For WMo3Se3S5 (P3m1), we search for the biaxial strain in the (0001) plane that gives a strain normal to the plane of 0.293 %, with a tolerance of 0.060 %. The calculations use PBE+D3(BJ) in GPAW. The settings we are able to run are -1.6, -0.8, +0.8 and +1.6 %, and no others.

The first run, at +0.8 %, gives -0.262 %. It helps to remember that a crystal that is stretched in a plane usually gets thinner across it. Our value is too low, so -1.6 % is the next setting on the right side, and it gives 0.617 %. Fitting a straight line to the last two points gives about -0.72 %. The closest setting we can use is -0.8 %, with a result of 0.320 %. This is within the tolerance of the target, so the search stops here.